Goal: the share of Ag replaced by Fe at which Ag (fcc) has a lattice parameter a of 4.0664 Å, within 0.0020 Å. Calculations with EAM in LAMMPS 22 Jul 2025. The settings are limited to 0, 3.7, 6.25 and 12.5 %.

First run at 3.7 %: 4.0760 Å. Too high, and the direction is not yet known, so a second run at 0 %: 4.0896 Å. The last two points, joined by a straight line, give about 6.3 %. Closest available is 6.25 %, giving 4.0664 Å. This is within tolerance, and the search ends after three runs.